This page records a search for the strain along [001] under uniaxial stress at which the volume per atom of InAg3Au2Sn2 (Pm) comes to 20.736 Å³, with a tolerance of 0.005 Å³. All runs use r2SCAN in VASP. Any answer must be taken from the settings that can actually be run, which are -2.4, -1.6, -0.8 and 0 %.

The search begins with a run at -1.6 %, giving 20.678 Å³.

The current value is too low. It is known that stretching a crystal usually gives it more volume, so 0 % is the sensible next step. The run at 0 % gives 20.735 Å³.

That is within the tolerance, and the search is complete.